This part of the data set asks at which strain along [0001] under uniaxial stress the volume per atom of MgZn3S4 (P3m1) reaches 20.24 Å³, within 0.02 Å³. The answer comes from calculations with PET-MAD-S 1.6 in UPET. Within this data set, results can only be looked up at -3.6, -2.4, -1.2 and 0 %.

Starting at 0 %, the calculation gives 20.36 Å³. Because stretching a crystal usually gives it more volume, a value that is too high tells us which side to search next. The next setting is −1.2 %, with a result of 20.25 Å³. Since this falls within the tolerance, the search is complete.